Which of 11 crystals that contain arsenic has a volume per atom of 28.523 Å³, within 0.600 Å³? The volume per atom is calculated for one candidate at a time with MACE-MPA-0 in MACE 0.3.16. The table below lists the mean atomic mass of each candidate, which is already known.

| candidate | mean atomic mass (u) |
|---|---|
| AlGaAsP (R3m) | 50.65 |
| In4Sb2AsP (Pm) | 101.09 |
| Fe2SbAsS2 (P-1) | 62.08 |
| Al5As2P3 (Imm2) | 37.77 |
| BiSbAsPO10 (P1) | 42.62 |
| CoAs2 (P2_1/c) | 69.59 |
| GaIn2As3 (Cm) | 87.35 |
| Al2Ga4SbAs4P (C2) | 65.44 |
| CaNbAsO6 (P312) | 33.77 |
| AlGa2In2Sb2As3 (Cm) | 86.44 |
| Ti2InFe4As (R-3m) | 63.61 |

To decide which candidate to try, we use what is known about crystals that contain arsenic. Earlier results show that those with a higher mean atomic mass mostly have a larger volume per atom. The first candidate is Al2Ga4SbAs4P. Its volume per atom comes out as 23.952 Å³. To raise the result, we choose a higher mean atomic mass. The candidate AlGa2In2Sb2As3 (86.44 u) gives 28.236 Å³. This matches the target of 28.523 Å³ within the tolerance, so this crystal is the one we are looking for.